Locating the biaxial strain in the (001) plane at which Al7Ni (C2/m) reached the desired volume per atom

For Al7Ni (C2/m), the aim was to find the biaxial strain in the (001) plane at which the volume per atom came to 15.29 Å³, to within 0.01 Å³. This was done by calculations with MACE-MPA-0, using MACE. Only the settings -2.25, -1.5, -0.75 and 0 % were open to calculation.

The first run, at −2.25 %, gave 15.03 Å³.

The value obtained so far was too low. Since stretching a crystal usually gives it more volume, the next run used −0.75 %, which gave 15.20 Å³.

A straight line through the last two runs reached the target at about +0.04 %. The nearest available setting was 0 %, which gave 15.30 Å³.

This lay within the tolerance of the target, and the search ended there after three runs.